At which biaxial strain in the (001) plane does the mean nearest-neighbour distance of Ti3MoSi2C6 (C2) reach 1.939 Å? We allow a tolerance of 0.001 Å and find the answer with SevenNet-0 calculations in SevenNet 0.13.0. To answer this, we work with a short list of settings: -2, -1, 0, +1 and +2 %. No other settings can be used for the runs.

As a starting point we choose +2 %, and the calculation gives 1.949 Å.

The value so far is too high. We know that stretching a crystal usually moves its atoms apart, so the next setting should lie on the side this points to. We try 0 %, which gives 1.940 Å. Because this is within the tolerance, the search is finished after two runs.